Here we have 12 crystals that contain mercury, and we want the one whose bulk modulus is 43.2 GPa, within 0.8 GPa. We'll compute bulk modulus candidate by candidate with PET-OMAD-S in UPET. Earlier calculations give us the mean nearest-neighbour distance for each candidate, listed here:

```
candidate,structure,mean nearest-neighbour distance (Å)
CoHgPd2O4,C2/m,1.9430
Mg2Cd2HgSe4S,Pm,2.5625
ZnHgSe2,Pmn2_1,2.4878
ZnCdHgTe3,Imm2,2.7306
Mg3Hg,Cu3Au type,3.0842
CdHgS2,R3m,2.5292
HgSn2Pb3Te6,C2/m,3.1192
ZnCd4HgTe6,Pm,2.7528
Mg2HgAsP,P3m1,2.6655
ZnHg3Te2Se2,Cm,2.6090
LiHg,CsCl type,2.8167
CdHgTeS,R3m,2.6081
```

In crystals that contain mercury, the trend from earlier results is that the bulk modulus is mostly lower where the mean nearest-neighbour distance is larger. We'll let that guide the choice. Our first calculation is for ZnCd4HgTe6, and it gives 41.0 GPa. Too low. Next is Mg2HgAsP, whose mean nearest-neighbour distance is smaller at 2.6655 Å, and it gives 60.1 GPa. From a straight line through the last two results, the target sits at about 2.7427 Å in mean nearest-neighbour distance. Nearest of the remaining candidates is ZnCdHgTe3 (2.7306 Å), which gives 43.0 GPa. That matches the target of 43.2 GPa within the tolerance, so this crystal is the one we wanted.